Selecting a crystal by maximum atomic spin moment from films with (110) faces

This search looks for a crystal with a maximum atomic spin moment of 3.777 μB, within 0.080 μB, among 11 films with (110) faces. Each candidate in turn gets an RPBE calculation in SIESTA 5.4.2. Before these calculations, we relax all crystal structures with PBE.

From earlier calculations, the density of states near the Fermi level of every candidate is already known:

| candidate | crystal structure | film | DOS within 0.2 eV of the Fermi level (states/eV per atom) |
|---|---|---|---|
| MnZnPd2(110) | Pmmm | 6.7 Å | 0.39 |
| Fe2CoNi(110) | Pmmm | 8.2 Å | 1.16 |
| Fe4Ni3(110) | C2/m | 7.9 Å | 1.02 |
| MnNi2Sn(110) | Heusler | 8.6 Å | 0.64 |
| VCo2Si(110) | Heusler | 8.0 Å | 0.74 |
| CrAu4(110) | I4/m | 9.3 Å | 0.40 |
| Cr3Se4(110) | C2/m | 3.5 Å | 0.49 |
| ZrCrRu2(110) | P4/mmm | 6.7 Å | 1.42 |
| Ti2MnCo(110) | P4/mmm | 8.4 Å | 0.78 |
| VPtSi(110) | half-Heusler | 8.2 Å | 0.70 |
| FeNi(110) | P4mm | 7.1 Å | 1.07 |

Among films with (110) faces, a higher density of states near the Fermi level mostly goes with a smaller maximum atomic spin moment, according to earlier results. The search uses this to choose among the candidates.

The first candidate is FeNi(110), with a maximum atomic spin moment of 3.097 μB. Since the value is too low, the next choice is Ti2MnCo(110), with a lower density of states near the Fermi level of 0.78 states/eV per atom. The calculation returns 2.439 μB. The value for Ti2MnCo(110) departs from the target instead of approaching it, so the density of states near the Fermi level alone does not guide the search reliably. Further candidates follow. Since the value is too low, the next choice is MnZnPd2(110), with a lower density of states near the Fermi level of 0.39 states/eV per atom. The calculation returns 4.323 μB. Joining the last two results by a straight line gives a density of states near the Fermi level of roughly 0.50 states/eV per atom. We take Cr3Se4(110) (0.49 states/eV per atom), the nearest candidate left, and obtain 3.807 μB. The search therefore ends with this crystal as the one sought.